# The minimum direct gap of crystals of space group P3m1: a screening study

To identify which of 10 crystals of space group P3m1 has a minimum direct gap of 2.80 eV, within 0.10 eV, candidates are calculated singly with PBE in VASP 6.6.1.

The mean atomic mass of each candidate is already known and is listed below.

```
candidate,mean atomic mass (u)
Zn5PbTe5Se,104.26
Al5GaP6,32.54
Zn2CdHg3S6,86.44
Mg6TeSe5,55.69
Y3Sc2AlN6,38.97
Ge2SnTe2Se,99.69
Si2GeSnO8,31.29
Na3BiSbCl9,51.34
MgZn5O6,37.27
Mg2ZnTe2S,66.88
```

Among crystals of space group P3m1, those with a higher mean atomic mass have mostly had a smaller minimum direct gap in earlier results, and the search uses this as a guide. First, Zn2CdHg3S6 is calculated. Its minimum direct gap is 0.21 eV. Too low. Moving to a lower mean atomic mass, the next candidate is Si2GeSnO8 (31.29 u), with a result of 2.87 eV. The result agrees with the target of 2.80 eV within the tolerance. The search ends with this crystal.